Solution: choosing the pressure that gives Mo (bcc) its wanted mean nearest-neighbour distance

Problem: at which pressure does the mean nearest-neighbour distance of Mo (bcc) reach 2.6913 Å, within 0.0010 Å? Calculations with PBEsol in VASP answer this. At settings other than 0, 2.5, 5 and 7.5 GPa, no runs are possible.

To begin, 7.5 GPa is tried, giving 2.6887 Å. Known from physics: pressure usually brings the atoms closer together. With the current value too low, the search moves to 2.5 GPa and obtains 2.7035 Å. With the target between the results at 2.5 GPa and 7.5 GPa, a setting in between, 5 GPa, gives 2.6960 Å. Conclusion: no setting meets the target. 5 GPa and 7.5 GPa are neighbours, and the target of 2.6913 Å falls between their results without either coming within the tolerance. Closest is 7.5 GPa at 2.6887 Å, and linear interpolation puts the target near 6.6 GPa.

All runs described above are listed below in the order in which they were made.

```
pressure (GPa)  mean nearest-neighbour distance (Å)
7.5                                          2.6887
2.5                                          2.7035
5                                            2.6960
```